Finding the share of Zn replaced by Mg at which Zn4SeS3 (Pmm2) reaches a set lattice parameter b

For Zn4SeS3 (Pmm2), the share of Zn replaced by Mg is sought that brings the lattice parameter b to 7.7936 Å, within 0.0200 Å, using r2SCAN calculations in VASP. Only the settings 0, 25, 50 and 75 % can be computed.

A first calculation at 0 % returns 7.7132 Å. The opening run, at an extreme setting, gave too low a value. That leaves settings on a single side. Next is 25 %, with a result of 7.8052 Å. This is within the tolerance, so the search ends. By interpolation, the setting for exactly 7.7936 Å is about 21.8 %.